Among 10 crystals of space group Pm-3m, the question is which has a mean nearest-neighbour distance of 2.6211 Å, within 0.0400 Å. To answer it, candidates are calculated in turn with LAK in VASP.

The following table gives the known mean atomic mass of every candidate.

| candidate | mean atomic mass (u) |
|---|---|
| TiGa3N4 | 39.13 |
| Sc3AlC | 34.77 |
| Sr3BiN | 97.17 |
| Ba4Se3S | 102.29 |
| Sc3TlC | 70.25 |
| Sr4Se3S | 77.43 |
| Sr3SnO | 79.51 |
| Sc3GaO | 44.12 |
| Al4PN3 | 22.62 |
| Mg3CdO4 | 31.17 |

To choose among the candidates, we use what earlier results for crystals of space group Pm-3m show: a higher mean atomic mass mostly comes with a larger mean nearest-neighbour distance.

First calculated is Sr4Se3S, and the result is 3.1321 Å. The value is too high. A lower mean atomic mass should help, so TiGa3N4 (39.13 u) is next. Its result is 2.1453 Å. Since the result lies below the target, we turn to a crystal with a higher mean atomic mass. This is Sc3TlC, at 70.25 u, and it gives 2.4817 Å. No crystal was found. Taken together, the computed values and the search rule indicate that the wanted mean atomic mass lies between 70.25 u and 77.43 u. None of the candidates not yet computed falls there. Of the crystals computed, Sc3TlC came closest, with 2.4817 Å.